### A search of crystals of space group I-4 for a prescribed minimum direct gap

Among 11 crystals of space group I-4, one is sought whose minimum direct gap equals 0.483 eV to within 0.090 eV. Candidates are calculated in turn with PBE, using CP2K 2026.2.

For each of the candidates, the formation energy is already known from previous calculations and is shown below.

```
candidate,formation energy (eV/atom)
Li2AlInTe4,-0.7635
CsLiWO4,-2.3449
KGe2BiP4,0.0602
SrHfTiPbO6,-2.8721
Zr2HfTiO8,-3.3556
Li2AlGaTe4,-0.7594
Li2AlInS4,-1.1435
Sr2WMoO8,-2.6486
Zr2SiGeO8,-2.7573
Li2AlInSe4,-0.9969
KLaZrHfO6,-3.2325
```

Among crystals of space group I-4, a higher formation energy has generally gone together with a smaller minimum direct gap in earlier results, and the search makes use of this. The first candidate is SrHfTiPbO6, for which the minimum direct gap comes out as 2.561 eV. As the result exceeds the target, the next candidate should have a higher formation energy. Li2AlInSe4, with -0.9969 eV/atom, gives 2.053 eV. This is too high, so a crystal with a higher formation energy is taken next: Li2AlGaTe4, whose formation energy is -0.7594 eV/atom. It gives 1.846 eV. Since the value is too high, KGe2BiP4 is calculated next, its formation energy (0.0602 eV/atom) being higher. The result is 0.518 eV. This value agrees with the target of 0.483 eV within the tolerance, so this crystal is the one sought.